This search looks for the biaxial strain in the (001) plane at which BaSrZrTiO6 (F-43m) reaches a mean nearest-neighbour distance of 2.133 Å, within 0.002 Å. I ran the calculations with PBEsol in VASP. The available settings are limited to -2.4, -1.6, -0.8 and 0 %, and I have no runs at any other value.

The first run, at 0 %, gave 2.157 Å. So far the result is too high. It is known that stretching a crystal usually moves its atoms apart. On that basis I continued with -1.6 %, which gave 2.132 Å. The result lies within the tolerance of the target, so no further runs are needed. The exact target of 2.133 Å corresponds to roughly -1.536 %, interpolated between the runs.